**The thickness of a film with (10-10) faces at which AlAs (wurtzite) reaches a desired ionisation energy**

This search asks which thickness of a film with (10-10) faces gives AlAs (wurtzite) an ionisation energy of 5.60 eV, to within 0.02 eV. Each step is an LDA calculation in Quantum ESPRESSO. A prior relaxation with PBE fixes the crystal structures used here. Only the settings 3.5, 7, 10.5 and 14 Å are available for calculation.

The search opens at 3.5 Å with a result of 5.83 eV. No setting lies past the first one, and that first run gives a value that is too high. The search therefore turns to the remaining side and tries 7 Å, which produces 5.59 eV. This result lies close enough to the target of 5.60 eV, and the search ends after two runs.